Using r2SCAN in the unnamed plane-wave code, we search for the biaxial strain in the (100) plane at which the in-plane stress of HfTiPb2O6 (P4mm) equals 1.5 GPa, give or take 0.3 GPa. Since calculations could be done at -1.5, -0.75, +0.75 and +1.5 % only, the question must be answered among these values.

At +1.5 %, the starting point, the result is 3.2 GPa.

−0.75 % is the next choice: the value is too high, and more stretching needs more tensile stress. It yields −1.8 GPa.

The linear estimate from the last two runs is about +0.73 %. The nearest setting we can use is +0.75 %, giving 1.6 GPa.

This is within the tolerance, so the search ends here.